Among 9 films that contain phosphorus, one is sought whose electron affinity lies within 0.100 eV of 4.426 eV. Each candidate is calculated in turn with AM05 in SIESTA 5.4.2. No relaxation was performed at this stage. The structures had already been relaxed with r2SCAN. The candidates and their band gap, as obtained in earlier calculations, are set out below.

```
candidate         crystal structure    film  band gap (eV)
Ga2InP3(10-10)               P6_3mc   6.8 Å            1.3
Ca2PI(11-20)                   R-3m  17.2 Å            1.5
Al4GaAsP4(11-20)                R3m   7.8 Å            1.3
OsP2(010)                      Pnnm  17.7 Å            0.6
Al2InPN2(11-20)                P3m1   3.5 Å            2.1
AlGa4P5(11-20)                  R3m   5.8 Å            0.5
ZnSiAsP(010)                     Cc  11.6 Å            0.8
BP(110)                 zinc blende  16.0 Å            0.3
BaZn2P2(100)                 I4/mmm   4.0 Å            1.2
```

Earlier work on films that contain phosphorus shows that a larger band gap is mostly found together with a smaller electron affinity, and this is used to direct the search.

First to be calculated is BP(110), with 5.072 eV. This is too high, so a crystal with a larger band gap is taken next: OsP2(010), with 0.6 eV. It gives 4.723 eV. The last two results, taken on a straight line, point to a band gap of about 0.9 eV. The next candidate is therefore ZnSiAsP(010) (0.8 eV), giving 4.395 eV. The result matches the target of 4.426 eV, so this crystal is the one looked for, found after three runs.